The question addressed is which of 12 silicon-doped crystals that contain nitrogen has a change in volume per atom of 2.810 %, within 0.300 %. The change in volume per atom is calculated one candidate at a time with PET-OMat-S+D3(BJ) in UPET.

Below, the candidates are listed together with their distance to the site's neighbours, known from earlier calculations.

| candidate | crystal structure | defect | mean distance to neighbours (Å) |
|---|---|---|---|
| Ge3N4 | P6_3/m | Si-doped, cell of 28 atoms | 1.75 |
| Al2InN3 | P3m1 | Si-doped, cell of 36 atoms | 1.81 |
| AlBPN | P-6m2 | Si-doped, cell of 36 atoms | 1.71 |
| GaAl3N4 | P-43m | Si-doped, cell of 32 atoms | 1.78 |
| Sr6AlGaN6 | P-6 | Si-doped, cell of 28 atoms | 2.30 |
| Al5InN6 | P3m1 | Si-doped, cell of 48 atoms | 2.25 |
| ScAlGa2N4 | P-42m | Si-doped, cell of 32 atoms | 1.79 |
| In5BP2N4 | P3m1 | Si-doped, cell of 36 atoms | 1.80 |
| Al2GaB3P3N3 | P-62m | Si-doped, cell of 36 atoms | 1.70 |
| AlGa5N6 | Cm | Si-doped, cell of 36 atoms | 1.78 |
| Al2PN | R3m | Si-doped, cell of 28 atoms | 2.39 |
| MgGa2GeN4 | I-4 | Si-doped, cell of 40 atoms | 1.78 |

The selection is guided by a trend seen in earlier results for silicon-doped crystals that contain nitrogen: where the distance to the site's neighbours is larger, the change in volume per atom is mostly larger as well.

A first calculation was made for Si-doped AlGa5N6, giving -1.382 %. Since the result was too low, Si-doped Sr6AlGaN6 was chosen next for its larger distance to the site's neighbours of 2.30 Å. A value of 5.322 % was obtained. The last result lies above the target, which points to a crystal with a smaller distance to the site's neighbours. Si-doped Al5InN6, at 2.25 Å, produces 3.626 %. Since the result was too high, Si-doped Al2InN3 was chosen next for its smaller distance to the site's neighbours of 1.81 Å. A value of -0.758 % was obtained. The search has been concluded without a match. On the basis of the results obtained so far and the rule used to guide the search, the wanted crystal is expected to have a distance to the site's neighbours between 1.81 Å and 2.25 Å, but none of the untried candidates falls in that range. The closest result, 3.626 %, was obtained for Si-doped Al5InN6.